Question: at which biaxial strain in its plane does the minimum direct gap of Mo2SeS3 (single layer) reach 1.64 eV, within 0.01 eV? Calculations with PBEsol in FLEUR answer it. Runs are available only at 0, +0.5, +1 and +2 %.

The first run is at 0 %. It gives 1.73 eV. Since the first value was too high and came from an end setting, the search can only move one way. It moves to +0.5 %, which gives 1.68 eV. A straight line through the two latest runs meets the target at about +0.90 %. At +1 %, the nearest setting, the run gives 1.63 eV. This is within the tolerance. The search ends.